For LiZrPt2 (Heusler), the pressure is varied until the minimum optical phonon frequency reaches 101 cm⁻¹ within 1 cm⁻¹, with each run calculated by PET-OMAD-S in UPET 0.3.1. The choice is limited to 0, 2, 4 and 6 GPa, because runs were possible only at these settings.

Starting at 0 GPa gives a value of 94 cm⁻¹. With the first run at the limit of the range and its value too low, only the settings on the far side were left to try. 2 GPa came next and gave 98 cm⁻¹.

A linear estimate based on the last two runs points to about 3.5 GPa. We therefore run at 4 GPa, the closest available setting, and obtain 101 cm⁻¹. This is within the tolerance, so the search ended after three runs.